### Finding a target density among crystals of space group P3m1 that contain sulfur

Which of 12 crystals of space group P3m1 that contain sulfur has a density of 8.9 g/cm³, within 0.2 g/cm³? I calculated the density with r2SCAN+D3(BJ) in VASP, one candidate at a time. The table below gives the known mean atomic mass of every candidate.

| candidate | mean atomic mass (u) |
|---|---|
| Pt4Te3Se3S2 | 122.0 |
| WMo2Te2Se2S2 | 94.8 |
| Cd5PbSe3S3 | 91.9 |
| Ga2SeS | 62.6 |
| Nb4TeS7 | 60.3 |
| SiSnSe3S | 69.3 |
| Pt4Se5S3 | 105.9 |
| Ga7InSe7S | 74.2 |
| TaNbSe2S2 | 82.7 |
| Hf4SeS7 | 84.8 |
| Sn2SeS3 | 68.8 |
| Ti2TeSe2S | 68.9 |

Among crystals of space group P3m1 that contain sulfur, earlier results show that those with a higher mean atomic mass mostly have a higher density. I used this to guide the choice.

The first candidate is Cd5PbSe3S3, and its density comes out as 5.4 g/cm³. That is too low, so I turned next to a crystal with a higher mean atomic mass: Pt4Te3Se3S2, whose mean atomic mass is 122.0 u. It gives 9.3 g/cm³. Since the result is too high, the next candidate has a lower mean atomic mass. I chose Pt4Se5S3 (105.9 u), which gives 8.8 g/cm³. This meets the target: Pt4Se5S3 gives 8.8 g/cm³, after three runs in all.